Using LDA (VWN) in FLEUR, candidates among 9 crystals of the CdI2 type are calculated one by one until one has a Fermi velocity within 0.1 ×10⁵ m/s of 3.6 ×10⁵ m/s. All structures come from an earlier relaxation with r2SCAN+D3(BJ), a different method. Each candidate's mean atomic mass is listed here:

```
candidate,mean atomic mass (u)
TiS2,37.3
HfTe2,144.6
TaS2,81.7
VS2,38.4
TiTe2,101.0
TiSe2,68.6
MgSe2,60.7
CoO2,30.3
IrTe2,149.1
```

Among crystals of the CdI2 type, a higher mean atomic mass has mostly gone with a higher Fermi velocity in earlier results, so the search uses this as a guide. The search begins with HfTe2, which gives 4.3 ×10⁵ m/s. Since the value is too high, the search moves to a lower mean atomic mass. The choice is TiTe2 (101.0 u), which gives 4.0 ×10⁵ m/s. From the last two results, a linear estimate points to a mean atomic mass of about 42.9 u. Of the remaining crystals, VS2, at 38.4 u, is nearest. It gives 3.1 ×10⁵ m/s. Next comes TiSe2, whose mean atomic mass of 68.6 u is nearest to 73.2 u, where a straight line through the last two results reaches the target. It gives 3.6 ×10⁵ m/s. The search therefore ends here, after four runs, with the crystal that reaches 3.6 ×10⁵ m/s.